At what biaxial strain in the (0001) plane is the in-plane stress of CoPdSe2 (R-3m) equal to 2.2 GPa, within 0.3 GPa? PBE calculations in VASP 6.6.1 give the answer. Runs are possible only at the following settings: -2.4, -1.2, +1.2 and +2.4 %.

Starting at -2.4 % gives -2.7 GPa. The current value is too low. It is known that more stretching needs more tensile stress. This points to -1.2 %, and the run there gives -1.3 GPa. Still short of the target after a step in the right direction. At +2.4 % the result is 2.4 GPa. This meets the target of 2.2 GPa within the tolerance, and the search ends after three runs. Interpolation puts the exact value of 2.2 GPa at about +2.21 %.